# A worked example: share of Hf replaced by Al and the density of Hf5NbC6 (C2/m)

The task is to find the share of Hf replaced by Al at which Hf5NbC6 (C2/m) has a density of 5.110 g/cm³. A result within 0.300 g/cm³ counts. We use PBE in VASP. The available settings are 0, 20, 60, 80 and 100 %. No values in between can be computed here.

We start at 60 %. The result is 7.489 g/cm³. We are too high, and one point says nothing about the slope. Next we run at 0 %, and get 11.904 g/cm³. Draw a straight line through the last two runs. It reaches the target at about 92 %. The nearest available setting is 100 %. It gives 4.134 g/cm³. From a straight line through the last two results, we expect the target near 87 %. The nearest setting on offer is 80 %. There we get 5.878 g/cm³. So the available settings are not fine enough. The target of 5.110 g/cm³ falls between the results for 80 % and 100 %, two neighbours, and both miss. The closer result is for 80 %: 5.878 g/cm³. A linear estimate places the target at about 89 %.

Here is the full list of runs. The order is the order of calculation.

```json
[
  {"share replaced (%)": 60, "density (g/cm³)": 7.489},
  {"share replaced (%)": 0, "density (g/cm³)": 11.904},
  {"share replaced (%)": 100, "density (g/cm³)": 4.134},
  {"share replaced (%)": 80, "density (g/cm³)": 5.878}
]
```